We wish to identify which of 10 crystals of two elements comes within 0.20 eV of a band gap of 2.77 eV. Each candidate is calculated separately in VASP with LAK. The geometry of each crystal was fixed in advance by a relaxation with r2SCAN+D3(BJ). We already know the mean atomic mass of all candidates. It is listed below.

```
candidate,structure,mean atomic mass (u)
MoS2,R3m,53.4
NbS2,CdI2 type,52.3
HgI,I4/mmm,163.7
P4S5,P2_1/m,31.6
PtSe2,CdI2 type,117.7
H2O,Cmc2_1,6.0
H2O,P4_2nm,6.0
ZrS3,P2_1/m,46.9
MoS2,P2_1/m,53.4
GeBr4,P-43m,78.4
```

For crystals of two elements, earlier results suggest a simple rule: where the mean atomic mass is higher, the band gap is mostly smaller. We let this rule guide the search. The first candidate is H2O (Cmc2_1), with a calculated band gap of 5.62 eV. This is too high, so we next choose a crystal with a higher mean atomic mass: GeBr4, whose mean atomic mass is 78.4 u. It gives 2.91 eV. Since the value lies within the tolerance, this is the crystal we set out to find. In total the search required two runs.